# The ionisation energy of sheets that contain antimony compared with a target value

Which of 11 sheets that contain antimony has an ionisation energy of 6.42 eV, within 0.09 eV? The ionisation energy is calculated for one candidate at a time, with HSE06@PBE in GPAW. The structures used here were obtained beforehand by relaxation with r2SCAN+D3(BJ).

For each candidate, the band gap had already been calculated. These values are collected in the table below.

| candidate | form | band gap (eV) |
|---|---|---|
| SbAsO4 | single layer | 5.13 |
| BiSbS2I2 | 2 layers | 2.33 |
| Ge3Sb2O9 | single layer | 5.60 |
| Bi2Sb2Te5Se | 2 layers | 0.77 |
| BiSb3Se6 | 2 layers | 0.74 |
| Sb2S2O | 2 layers | 2.38 |
| Sb2S3 | 3 layers | 1.88 |
| Sb4Te5Se | single layer | 0.95 |
| BiSbI6 | 3 layers | 2.63 |
| SbI3 | 2 layers | 2.73 |
| AgSbP2Se6 | 2 layers | 1.90 |

The choice was guided by earlier results for sheets that contain antimony, in which the ionisation energy is mostly higher where the band gap is larger.

For the first candidate, BiSbS2I2, a value of 6.11 eV is found.

Since the value is too low, a candidate with a larger band gap is chosen. SbI3 (2.73 eV) gives 6.42 eV.

SbI3 meets the target with 6.42 eV, after two runs.